Here we search among 12 films with (110) faces for an ionisation energy of 5.9 eV. A result within 0.1 eV counts as a match. We calculate the candidates one after another with r2SCAN in VASP. The following table gives one value per candidate: its band gap, as found in earlier calculations.

```
candidate      crystal structure             film  band gap (eV)
CaC2(110)                 I4/mmm           13.5 Å          1.788
InN(110)             zinc blende            7.1 Å          0.780
H4BrN(110)                 P-43m           11.2 Å          4.398
MgZn4O5(110)              I4/mmm            8.5 Å          1.682
InCuSe2(110)               I-42d            6.1 Å          0.953
NaNO2(110)                  Imm2            6.1 Å          3.106
Ga2GeS(110)                I-42d           11.9 Å          1.167
TiCoSb(110)         half-Heusler           10.4 Å          0.297
C(110)                   diamond  8.8 Å, H-capped          2.522
Cs2YAgF6(110)              Fm-3m           13.3 Å          3.064
Li2S(110)           antifluorite           16.1 Å          4.018
InSb(110)            zinc blende           11.6 Å          0.838
```

Earlier results for films with (110) faces show that those with a larger band gap mostly have a higher ionisation energy as well. We can use this to guide our choice among the candidates.

1. The first candidate is Li2S(110). Its ionisation energy comes out as 5.7 eV.
2. Too low, so next comes H4BrN(110) with a larger band gap of 4.398 eV, giving 5.9 eV.

That is within the tolerance, which means we have found the crystal we wanted.